This study searches for the pressure that brings the band gap of NaAuRe2O8 (I-4) to 1.02 eV, to within 0.01 eV, using PBEsol calculations in VASP 6.6.1. Only the settings 0, 1.5, 3 and 4.5 GPa were available for the runs.

At 1.5 GPa, the first calculation gives a value of 1.14 eV. The first value lies above the target, but with only one point the direction is unclear. A second run at 3 GPa gives 1.08 eV. From the last two runs, a linear estimate puts the target at about 4.5 GPa. The closest setting available is 4.5 GPa, and there the result is 1.02 eV. The value is close enough to the target, and the search ends after three runs.